# Screening of crystals that contain tin by mean nearest-neighbour distance

Target: mean nearest-neighbour distance of 2.217 Å, within 0.060 Å, among 15 crystals that contain tin. Method MS2, program VASP, one candidate per run.

Candidates and their mean atomic masses, known in advance:

\begin{tabular}{lrr}
\hline
candidate & structure & mean atomic mass (u) \\
\hline
Li2SnN2 & P-3m1 & 32.1 \\
CdSnSe2 & P4/mmm & 97.3 \\
Mg3Sn & Cu3Au type & 47.9 \\
SnPbO3 & P4mm & 74.8 \\
ZnSn3 & P6\_3/mmc & 105.4 \\
Si5SnN8 & Pm & 26.5 \\
GeSn2 & fluorite & 103.3 \\
Si5GeSnC5 & R3 & 32.7 \\
Nb3Sn & Cu3Au type & 99.4 \\
HfSi2SnO8 & I-4m2 & 40.1 \\
SrSnO3 & cubic perovskite & 50.9 \\
SiGe6Sn5 & P3m1 & 88.1 \\
CaGeSn2O6 & P4/mmm & 44.6 \\
InPd6Sn & Fm-3m & 109.0 \\
Mg3SnTe2Se2 & Pmmm & 75.6 \\
\hline
\end{tabular}

The selection was guided by earlier results for crystals that contain tin, according to which those with a higher mean atomic mass mostly have a larger mean nearest-neighbour distance. For Si5GeSnC5, taken first, the mean nearest-neighbour distance is found to be 1.944 Å. Since the result is too low, Mg3Sn follows, its mean atomic mass being higher at 47.9 u. It gives 3.149 Å. Too high. Next is HfSi2SnO8, whose mean atomic mass is lower (40.1 u). Result: 1.706 Å. A straight line through the last two results puts the target at a mean atomic mass of about 42.9 u. Of those left, CaGeSn2O6 comes nearest (44.6 u) and gives 2.170 Å. This result meets the target of 2.217 Å, so the crystal sought has been found, after four runs.